A surface energy of 0.8 J/m², to within 0.1 J/m², is wanted from among 8 films that contain calcium. The surface energy is worked out in VASP with LDA, one crystal at a time.

From earlier calculations, the candidates have the following values of mean nearest-neighbour distance.

```
candidate        crystal structure    film  mean nearest-neighbour distance (Å)
BaCa2Sb2(11-20)              P-3m1   5.1 Å                                 3.08
CaTe(110)                rock salt  11.1 Å                                 3.05
CaZn2Sb2(11-20)              P-3m1   4.4 Å                                 2.70
CaZrO3(11-20)                 P3m1   7.1 Å                                 2.04
CaBe2Ge2(100)               P4/nmm   5.9 Å                                 2.43
CaMoS2Cl(100)                I-4m2   3.8 Å                                 2.32
Ca2CuCl2O2(100)             I4/mmm   5.7 Å                                 2.26
Ca2Au2Pb(100)               P4/mbm   3.9 Å                                 2.89
```

Earlier results for films that contain calcium show that those with a larger mean nearest-neighbour distance mostly have a lower surface energy. This guides the choice here, though the rule is drawn from films that contain calcium only.

The first candidate is CaBe2Ge2(100), with a surface energy of 1.2 J/m².

Too high. The next candidate should have a larger mean nearest-neighbour distance, so BaCa2Sb2(11-20) (3.08 Å) is tried. It gives 0.6 J/m².

A straight line through the last two results puts the target at a mean nearest-neighbour distance of about 2.86 Å. Of those left, Ca2Au2Pb(100) comes nearest (2.89 Å) and gives 1.0 J/m².

On a linear estimate the target needs a mean nearest-neighbour distance of about 2.98 Å. Among the remaining candidates, CaTe(110) is closest at 3.05 Å. Its result is 0.8 J/m².

That result meets the target of 0.8 J/m², and the search stops after four runs.